This search looks for the biaxial strain in the (001) plane at which the mean nearest-neighbour distance of Na3ScF6 (P2_1/c) equals 2.1227 Å, to within 0.0010 Å. All runs are done with PET-OMat-S in UPET. A run can be set up at -2, -1, 0, +1 and +2 %, but not at any other setting.

The first setting is 0 %, and it gives 2.1162 Å. The current result is too low, and stretching a crystal usually moves its atoms apart. The search therefore continues with +1 %, which gives 2.1230 Å. This is within the tolerance, and the search ends after two runs.